For Nb (bcc), we look for the strain along [110] under uniaxial stress at which the mean nearest-neighbour distance comes to 2.9012 Å, within 0.0020 Å. Each run is a calculation with GFN1-xTB in tblite 0.8.0. Calculations are available only at the following settings: -3, -2, -1 and 0 %.

The search begins at 0 %, where the result is 2.9169 Å. The value so far is too high. Since stretching a crystal usually moves its atoms apart, the next setting should lie on the side this indicates, so we try -1 %. It gives 2.9018 Å. The result lies within the tolerance, so no further runs are needed.